The pressure is varied until the mean nearest-neighbour distance of Si4Ge4SnC (R3m) comes to 2.311 Å, within 0.002 Å. The runs use PBEsol in CP2K 2026.2. The search is limited to the settings 0, 1, 2 and 4 GPa, since runs are possible there and nowhere else.

At 0 GPa, the first value is 2.346 Å. So far the result is too high. It is known that pressure usually brings the atoms closer together. This points to 1 GPa as the next setting, which gives 2.336 Å. Drawing a straight line through the last two results puts the target near 3.5 GPa. The next run is at 4 GPa, the nearest setting available, and gives 2.311 Å. This meets the target. At 4 GPa the value is 2.311 Å, close enough to 2.311 Å. It took three runs.